### The biaxial strain in the (0001) plane required for a given density of CsRbMg2Cl6 (P-6m2)

The question considered here is at which biaxial strain in the (0001) plane the density of CsRbMg2Cl6 (P-6m2) reaches 2.70 g/cm³, to within 0.01 g/cm³. It is answered by calculations with PBE in ABINIT 10.8.3. Calculations can be performed only at the following settings: -3, -2, -1 and 0 %.

The first run, at -3 %, gives 2.86 g/cm³. The next run uses -2 % and gives 2.80 g/cm³. This setting was chosen because the value so far was too high, and stretching a crystal usually lowers its density. On a linear estimate from the preceding two runs, the target should be met near -0.3 %. The next run is at 0 %, the nearest setting available, and gives 2.70 g/cm³. This value lies within the tolerance, so no further runs are needed.